Finding a crystal with a chosen maximum zone-centre phonon frequency without LO shift among crystals that contain yttrium

Which of 15 crystals that contain yttrium has a maximum zone-centre phonon frequency without LO shift of 639.31 cm⁻¹, within 20.00 cm⁻¹? We calculate the maximum zone-centre phonon frequency without LO shift for one candidate at a time. Each run uses SevenNet-0 in SevenNet 0.13.0. For each candidate, the mean nearest-neighbour distance is already known from previous calculations. The table collects them.

```
candidate  structure  mean nearest-neighbour distance (Å)
Y3ZnTlP4       P-43m                                2.644
YS         rock salt                                2.771
Y4ZnP4O        P-43m                                2.283
YZrPt2          Amm2                                2.850
YNbO4          P-4m2                                2.151
LaYTi2O6      P4/mmm                                2.120
YIn7N8          Cmmm                                2.350
CaYPS         P4/mmm                                2.841
Y2Si3P4O3    P-42_1m                                2.012
LaYGa2O6      P4/mmm                                2.095
Y2SiGeO7          Cm                                1.796
Y3GaO6            R3                                2.119
KYCu2O4         Amm2                                2.009
YSn3           Fm-3m                                3.283
YScN2         P4/nmm                                2.267
```

Earlier data on crystals that contain yttrium help here. In these, the maximum zone-centre phonon frequency without LO shift is mostly lower where the mean nearest-neighbour distance is larger. This tells us which candidate to try.

First comes LaYGa2O6. The calculated maximum zone-centre phonon frequency without LO shift is 714.77 cm⁻¹. The last result is too high. We therefore try Y4ZnP4O, whose mean nearest-neighbour distance of 2.283 Å is larger. This gives 475.09 cm⁻¹. The last two results give a linear estimate. The target should lie at a mean nearest-neighbour distance of about 2.154 Å. Among those left, YNbO4 is closest at 2.151 Å. It yields 633.06 cm⁻¹. The value agrees with 639.31 cm⁻¹ within the tolerance. So this crystal is the one we wanted.